The task is to find, among 12 crystals that contain phosphorus, one with a transverse speed of sound of 3.7 km/s, to within 0.1 km/s. Each candidate is calculated separately with PBEsol in VASP 6.6.1. Earlier calculations give the mean nearest-neighbour distance for every candidate, as listed below.

```
candidate          mean nearest-neighbour distance (Å)
Ga4SbAs2P (I-42m)                               2.4209
FeP2 (Pnnm)                                     2.2151
Al5Sb2As2P (Cm)                                 2.4691
Ga2InAsP2 (Imm2)                                2.4027
BaPCl (Cc)                                      2.5443
Al3Ga2AsP4 (Cm)                                 2.3710
Ga4As3P (Amm2)                                  2.4049
GdP (rock salt)                                 2.8268
AlIn4As3P2 (C2)                                 2.4905
CaMg2P2 (P-3m1)                                 2.6419
Al3P2N (I-4m2)                                  2.1628
Ga4Sb3P (Pmm2)                                  2.5052
```

To choose among the candidates, we use what earlier results for crystals that contain phosphorus show: a larger mean nearest-neighbour distance mostly comes with a lower transverse speed of sound.

We begin with Al3P2N. Its transverse speed of sound comes out as 4.5 km/s.

Because this is too high, we try Al3Ga2AsP4, which has a larger mean nearest-neighbour distance (2.3710 Å), and obtain 3.7 km/s.

This crystal is the one that was looked for, so the search ends here.